Which of these 12 crystals of space group P2 that contain silicon reaches a Young's modulus of 297 GPa within 10 GPa? Running them in turn with MACE-MPA-0 in MACE. Formation energy of the candidates, from earlier calculations:

\begin{tabular}{lr}
\hline
candidate & formation energy (eV/atom) \\
\hline
HfTi3Si6Ge2 & -0.473 \\
Si2GeSn3O12 & -2.032 \\
HfSiGeSnO8 & -2.477 \\
Zr2TiTaSi8 & -0.502 \\
Hf2TiSi3O12 & -3.168 \\
ZrHfMoSi6 & -0.437 \\
TiSiO4 & -3.058 \\
HfTiTaSi6 & -0.476 \\
HfTaMoSi6 & -0.437 \\
Zr2TiMoSi8 & -0.490 \\
HfTaVSi6 & -0.424 \\
ZrVSi4 & -0.434 \\
\hline
\end{tabular}

Earlier results on crystals of space group P2 that contain silicon: formation energy and Young's modulus mostly rise together. A higher formation energy usually means a higher Young's modulus. This guides which candidate to try. First candidate: Zr2TiMoSi8. Young's modulus: 246 GPa. This is below the target, so a crystal with a higher formation energy is next: ZrVSi4, with −0.434 eV/atom. It gives 259 GPa. Too low a result points to a higher formation energy, and HfTaVSi6, at −0.424 eV/atom, is calculated next, yielding 302 GPa. HfTaVSi6: 302 GPa. On target. Finished.